To find which of 14 crystals of four elements has a density of 3.7 g/cm³ within 0.3 g/cm³, I calculated the candidates one by one using UPET at the PET-OMat-S level. The following table gives the known mean atomic mass for every candidate.

| candidate | structure | mean atomic mass (u) |
|---|---|---|
| TiPtRuW | P4mm | 132.0 |
| Zr3HfTi2N6 | Cm | 52.7 |
| MgCd3HgS5 | R3m | 72.2 |
| Ti4ZnGeC2 | P-6m2 | 44.2 |
| InAu4Sn2Sb | I4/mmm | 157.7 |
| Al3InAs3P | Pm | 56.4 |
| MnFe2Ni8Pd | P4mm | 61.9 |
| TiNi2PtSi8 | Cmmm | 48.8 |
| Li12CrMoN8 | P-4m2 | 15.6 |
| YAlGaN3 | Cc | 37.9 |
| HfCo2NiSi4 | Pm | 58.4 |
| Nb2GaAsS4 | P-3m1 | 57.3 |
| Al4CoNiRh2 | P4/mmm | 53.9 |
| K2FeAgF6 | Fm-3m | 35.6 |

Earlier results show a tendency among crystals of four elements: a higher mean atomic mass mostly goes with a higher density. This served as a guide for the choice. A first calculation for TiPtRuW gave 14.0 g/cm³. To bring the value down, I chose Li12CrMoN8, whose mean atomic mass is lower at 15.6 u. Its result was 2.7 g/cm³. A straight line through the last two results put the target at a mean atomic mass of about 25.9 u. Of the remaining candidates, K2FeAgF6 came nearest (35.6 u) and gave 3.6 g/cm³. That places the crystal within the tolerance, and the search among the candidates ended there.